Finding the biaxial strain in the (001) plane that gives CdZnS2 (P-4m2) a chosen maximum zone-centre phonon frequency without LO shift

The aim is to find the biaxial strain in the (001) plane giving CdZnS2 (P-4m2) a maximum zone-centre phonon frequency without LO shift of 436 cm⁻¹, accurate to 1 cm⁻¹. Each run is a Stillinger-Weber calculation in LAMMPS. We can run calculations at -2.4, -1.2, 0, +1.2 and +2.4 % and at no other settings.

We start at 0 %, which gives 450 cm⁻¹.

The value is too high, but one run alone does not tell us which way to move. A second run at −1.2 % gives 456 cm⁻¹.

Drawing a straight line through the last two results puts the target at roughly +2.8 %. We therefore run at +2.4 %, the closest setting available, and get 436 cm⁻¹.

The result lies within the tolerance, which ends the search after three runs.